The share of Zr replaced by Sn that brings the formation energy of Ba2SrZr3O9 (P-3m1) to -2.1522 eV/atom ± 0.0600 eV/atom is sought, using PBE in Quantum ESPRESSO. Calculations can be set up at 0, 33.3, 66.7 and 100 % and at no other settings.

The first run, at 66.7 %, gives -2.5138 eV/atom. This is too low, and one run does not show which direction raises it. A second run at 33.3 % gives -2.8914 eV/atom. From a straight line through the last two points, the target lies near 99 %. At 100 %, the nearest setting, the result is -2.1136 eV/atom. The target is met within the tolerance, which ends the search.